Among 10 films that contain carbon, we want one whose electron affinity is 1.917 eV, within 0.100 eV. The electron affinity comes from LDA calculations in CP2K, one crystal at a time. Before these calculations, the structures were relaxed with a different method, PBE. Earlier calculations provide one more number per candidate, the band gap. See the table.

| candidate | crystal structure | film | band gap (eV) |
|---|---|---|---|
| Na4ZrCO6(100) | C2 | 4.7 Å | 2.378 |
| SiC(10-10) | P6_3mc | 5.4 Å, H-capped | 3.199 |
| Si2GeC(010) | Cm | 6.9 Å | 0.310 |
| Al2CS(11-20) | R3m | 3.5 Å | 1.949 |
| Si3Ge3Sn2C2(010) | Cm | 3.8 Å | 0.799 |
| LaB5C(110) | P4mm | 5.9 Å | 0.239 |
| Si3GeC2(100) | Imm2 | 8.1 Å | 0.228 |
| Si3PbC4(11-20) | P3m1 | 8.1 Å | 0.254 |
| SiPbC2(11-20) | P3m1 | 3.4 Å | 0.709 |
| TiSiC2(10-10) | P6_3mc | 11.2 Å | 0.481 |

This rule holds for films that contain carbon in earlier results: if the band gap is larger, the electron affinity is mostly smaller. It guides the search.

First we calculate Al2CS(11-20). Its electron affinity is 2.993 eV. The result is too high, so we go to a larger band gap. The next candidate is SiC(10-10) (band gap 3.199 eV). We get 1.875 eV. This is the crystal we were looking for.